# SiC (wurtzite): the pressure that gives the wanted density

For SiC (wurtzite), the pressure giving a density of 3.48 g/cm³ (within 0.01 g/cm³) is determined by a series of LDA runs in the unnamed code. No settings other than -2, 0, 9 and 15 GPa were considered in the runs.

The first calculation, at 0 GPa, results in 3.28 g/cm³. It is known that pressure raises the density. As the current value is too low, 9 GPa is run next and gives 3.40 g/cm³. Linear estimation from the last two results gives about 15.0 GPa. At 15 GPa, the nearest setting available, 3.48 g/cm³ is obtained. The target of 3.48 g/cm³ is met within the tolerance, and the search is stopped.

For reference, the runs are collected below in chronological order.

```
pressure (GPa),density (g/cm³)
0,3.28
9,3.40
15,3.48
```